## Finding the right pressure for a chosen minimum direct gap in SnO (Cmce)

We look for the pressure that gives SnO (Cmce) a minimum direct gap of 1.505 eV, within 0.020 eV. Each run is a rev-vdW-DF2 calculation in VASP 6.6.1. Runs were possible at a fixed set of settings only. These were 0, 2, 4 and 6 GPa.

At 0 GPa, the calculation gives 1.669 eV. The search began at an extreme setting. The result came out too high. Only settings on one side can bring it down, so 4 GPa is next. The new value is 1.407 eV. A linear estimate puts the target at roughly 2.5 GPa. We try 2 GPa, the nearest setting, and get 1.516 eV. The value is within the tolerance. No further runs are needed.